The question is at what biaxial strain in the (001) plane the density of CoNi3Si8 (Pmmm) equals 4.939 g/cm³, give or take 0.010 g/cm³. Each run is a PBE calculation in the unnamed code. The choice is limited to -2, -1, 0, +1 and +2 %. Settings in between can't be run.

Run one is at 0 % and yields 4.820 g/cm³.

We are too low at the moment. Since stretching a crystal usually lowers its density, -1 % is the sensible next step. It comes out at 4.879 g/cm³.

The last two runs, joined by a straight line, point to about -2.0 %. So the next run is at -2 %, the nearest setting available, and it gives 4.938 g/cm³.

That is within the tolerance, so the search stops here.